## Memo: which of the crystals that contain tungsten meets the wanted volume per atom

Goal: among 12 crystals that contain tungsten, find one with a volume per atom of 14.20 Å³ within 0.20 Å³. The volume per atom is computed with MACE-MPA-0 in MACE 0.3.16 for one candidate after another. For each candidate I already have the mean atomic mass:

```
candidate          mean atomic mass (u)
WMo2 (P-3m1)                      125.2
TiWN2 (P-6m2)                      64.9
HfTi2WO8 (P2)                      48.8
Co3AgW2 (R-3m)                    108.7
Hf2W3N5 (R-3m)                     97.9
FeW3 (Fm-3m)                      151.8
GaCuW2O8 (P2)                      52.4
Ta3Pt5W2 (P4/mmm)                 188.6
WMoN (I4_1md)                      97.9
NbW (CsCl type)                   138.4
Ta2Al12WMo (Pmmm)                  60.3
WBi2O6 (Cmce)                      77.5
```

My choice follows a trend from earlier results for crystals that contain tungsten: a higher mean atomic mass mostly means a larger volume per atom.

First run: TiWN2, giving 9.78 Å³.

Since the result is below the target, I picked a crystal with a higher mean atomic mass: FeW3, at 151.8 u. It gives 15.01 Å³.

A straight line through the last two points gives a target mean atomic mass of roughly 138.3 u. Among those left, NbW is closest at 138.4 u, and its result is 17.05 Å³.

Contrary to the rule, NbW ends up further from the target. Mean atomic mass does not decide everything, and the search goes on. Since the result is above the target, I picked a crystal with a lower mean atomic mass: WBi2O6, at 77.5 u. It gives 14.22 Å³.

This is the crystal I was looking for, so the search ends here.